Goal: the pressure where WGeO5 (I4mm)'s lattice parameter c comes to 8.613 Å, within 0.010 Å. Calculations are done with PBEsol in ABINIT. We can run the calculation at 0, 1.5, 3, 4.5 and 6 GPa only.

The first run is at 0 GPa. It gives 8.814 Å. The value so far is too high. We know that pressure usually shortens the lattice parameters. So the next setting is 3 GPa. It gives 8.681 Å.

A linear estimate from the last two runs gives about 4.5 GPa. The closest setting we can use is 4.5 GPa. The result is 8.616 Å. That is close enough. The search took three runs.